Selecting from crystals of space group P6_3/mmc a crystal of given band gap

The task is to find one of 12 crystals of space group P6_3/mmc whose band gap is 2.7 eV, within 0.1 eV. The band gap is obtained from calculations with PBE0 in VASP, made for a single candidate at a time. All structures had first been relaxed with PBE, and the present calculations were carried out on these relaxed structures. For guidance we have the mean atomic mass of each candidate, which is known in advance and given in the following table.

| candidate | mean atomic mass (u) |
|---|---|
| ScInO3 | 41.6 |
| Na2S | 26.0 |
| WN2 | 70.6 |
| Hf2SN2 | 83.4 |
| CuScO2 | 35.1 |
| PbTe | 167.4 |
| ScInS3 | 51.2 |
| NaBr | 51.4 |
| SrTiO3 | 36.7 |
| AlInO3 | 38.0 |
| InCuO2 | 52.6 |
| ScInSe3 | 79.3 |

Earlier results for crystals of space group P6_3/mmc show that those with a higher mean atomic mass mostly have a smaller band gap. This guides the choice among the candidates. We begin with ScInSe3, for which the calculation gives 1.4 eV. Since the result falls short of the target, we turn to a lower mean atomic mass and take AlInO3, with 38.0 u, which gives 4.5 eV. Taking the last two results as lying on a straight line, one expects the target near a mean atomic mass of 62.0 u. We therefore calculate WN2, whose mean atomic mass of 70.6 u is the closest left, and obtain 2.6 eV. That agrees with 2.7 eV within the tolerance, so this crystal is the one we were looking for.